It was to be determined which of 10 crystals of space group R-3m has a density of 4.94 g/cm³ within 0.20 g/cm³. Candidates were calculated one after the other using VASP at the PBEsol level.

The mean atomic mass was available for every candidate in advance and is tabulated below.

| candidate | mean atomic mass (u) |
|---|---|
| CdSi2 | 56.2 |
| Nb7Co6 | 77.2 |
| ZnGeS2 | 50.5 |
| NiHgO2 | 72.8 |
| BaSnS2 | 80.0 |
| Mg3ZnSe4 | 56.8 |
| AlAg4 | 91.7 |
| Sc2GeS | 48.7 |
| LaSm | 144.6 |
| ScIn3Cd2O8 | 53.0 |

Among crystals of space group R-3m, a higher mean atomic mass has mostly been found together with a higher density in earlier results. The choice of the next candidate is guided by this. For Sc2GeS, calculated first, the result was 4.32 g/cm³. Since the last result was too low, a candidate with a higher mean atomic mass was taken. For Mg3ZnSe4 (56.8 u), 4.77 g/cm³ was obtained. This crystal is therefore the one that was sought, and the search is ended.